Determination of the pressure giving a set density for ZrTiO4 (P2_1/m)

We seek the pressure that brings the density of ZrTiO4 (P2_1/m) to 5.35 g/cm³, within 0.02 g/cm³, using PET-OMat-S calculations in UPET 0.3.1. Runs can be made only at 0, 2.5, 5 and 10 GPa.

First run, at 0 GPa: 5.02 g/cm³. Result so far: too low. Known relation: pressure raises the density. Next setting accordingly: 2.5 GPa. Value: 5.12 g/cm³.

A straight line through the last two runs reaches the target at about 8.2 GPa. The nearest available setting is 10 GPa, which gives 5.36 g/cm³. This is within the tolerance, and the search ends.